### Matching a target estimated Vickers hardness among crystals of space group Pmm2

Target: an estimated Vickers hardness of 5.29 GPa, within 0.10 GPa. Candidates: 11 crystals of space group Pmm2. Method: PET-OMat-S in UPET 0.3.1, one calculation per candidate.

Earlier calculations already give the formation energy of each candidate:

```
candidate	formation energy (eV/atom)
Ga6Sb5P	-0.162
Al3BAsP3	-0.337
Al5GaAs3P3	-0.518
AlGaSbP	-0.265
AlBSbAs	0.161
Al6Sb5P	-0.201
AlGaIn2As4	-0.303
Al2SbP	-0.331
AlGa2InSb4	-0.125
In6Sb5P	-0.115
Al5GaAs5P	-0.477
```

For crystals of space group Pmm2, earlier data suggest the formation energy and the estimated Vickers hardness mostly move in opposite directions: a higher formation energy usually means a lower estimated Vickers hardness. This steers the search.

Candidate one is Al5GaAs5P, and it gives 6.15 GPa.

That is too high, so a crystal with a higher formation energy is next: Al3BAsP3, whose formation energy is -0.337 eV/atom. It gives 7.69 GPa.

Against the rule of thumb, Al3BAsP3 took the result further from the target. Clearly formation energy is not the whole story, and we continue. Since the last result was too high, a candidate with a higher formation energy was taken. For In6Sb5P (-0.115 eV/atom), 3.00 GPa was obtained.

Using a linear estimate, a formation energy of about -0.223 eV/atom should hit the target. The best match left is Al6Sb5P, with -0.201 eV/atom, and its result is 4.54 GPa.

Joining the last two results with a straight line suggests a formation energy near -0.243 eV/atom. Among those left, AlGaSbP is nearest with -0.265 eV/atom. It comes out at 5.37 GPa.

That is a match, which ends the search after five runs.